I am looking for a crystal among 12 crystals of the Cu3Au type that contain gold whose bulk modulus is 155.5 GPa, within 2.0 GPa. Each candidate is calculated in turn with PET-OMAD-S in UPET 0.3.1. Earlier calculations provide the formation energy for all candidates, listed here.

```
candidate  formation energy (eV/atom)
AgAu3                           -0.04
AuPt3                            0.05
Zn3Au                           -0.16
LiAu3                           -0.36
ZnAu3                           -0.15
AuPd3                           -0.05
Cd3Au                           -0.12
Cu3Au                           -0.05
Au3Pd                           -0.08
CuAu3                           -0.03
MgAu3                           -0.40
Ag3Au                           -0.04
```

Earlier results for crystals of the Cu3Au type that contain gold show that those with a higher formation energy mostly have a higher bulk modulus. This guides the choice of the next candidate.

The first candidate is ZnAu3, and its bulk modulus comes out as 151.1 GPa. That is too low, so the next candidate should have a higher formation energy: Cd3Au, with -0.12 eV/atom. It gives 76.2 GPa. The result for Cd3Au goes against the guide, so formation energy cannot be the only factor. The search continues from here. Since the value is too low, a higher formation energy is needed. CuAu3 has -0.03 eV/atom and gives 156.4 GPa. The search ends with CuAu3, which gives 156.4 GPa, close enough to 155.5 GPa, after three runs.